We searched 15 crystals that contain cobalt for a transverse speed of sound of 3.26 km/s within 0.04 km/s, running MACE-MPA-0 in MACE on one candidate at a time.

Below is the mean atomic mass of each candidate, which was known before the search.

| candidate | structure | mean atomic mass (u) |
|---|---|---|
| MnFeCoNi | P2/m | 57 |
| Co2PdB | Pnma | 59 |
| CoCuPt2 | Pmmm | 128 |
| Fe3Co2Pd7 | P-4m2 | 86 |
| FeCo2Pt | Pmm2 | 92 |
| Co3Rh | R-3m | 70 |
| CoAgAu2 | Pmm2 | 140 |
| AlCoRuSn | P4mm | 76 |
| V2CoRuSi2 | Pmn2_1 | 53 |
| Mn2Fe3CoNi4 | P4mm | 57 |
| CoNi3Sn4 | P2/m | 89 |
| CoPd3Si4 | Pm | 61 |
| CdCoNiGe | P4mm | 76 |
| Ga2CoNi | P4mm | 64 |
| Co4NiPt2 | C2/m | 98 |

Earlier results for crystals that contain cobalt showed that those with a higher mean atomic mass mostly had a lower transverse speed of sound, and this guided the choice.

1. First, AlCoRuSn was calculated and gave 3.03 km/s.
2. Since the result was too low, we chose Ga2CoNi, with a lower mean atomic mass of 64 u. It gave 2.48 km/s.
3. The result for Ga2CoNi moved away from the target, against the rule of thumb, so the mean atomic mass was not all that counted. The search went on. Since the result was too low, we chose V2CoRuSi2, with a lower mean atomic mass of 53 u. It gave 3.27 km/s.

This was the crystal the search had been looking for, found after three runs.